Finding the biaxial strain in the (0001) plane that gives Pt4Se5S3 (P3m1) a chosen strain normal to the plane

For Pt4Se5S3 (P3m1), I searched for the biaxial strain in the (0001) plane that gives a strain normal to the plane of 5.17 % within 0.50 %, using calculations with r2SCAN+D3(BJ) in VASP. My calculations are limited to the settings -2.4, -1.2, +1.2 and +2.4 %.

At -1.2 %, where I began, the value came out as 2.65 %. Because a crystal that is stretched in a plane usually gets thinner across it, and my value was too low, I tried -2.4 % next and obtained 5.27 %.

So the answer is -2.4 %, where the value is 5.27 %. This took two runs. If I interpolate between the runs, exactly 5.17 % would be reached at about -2.35 %.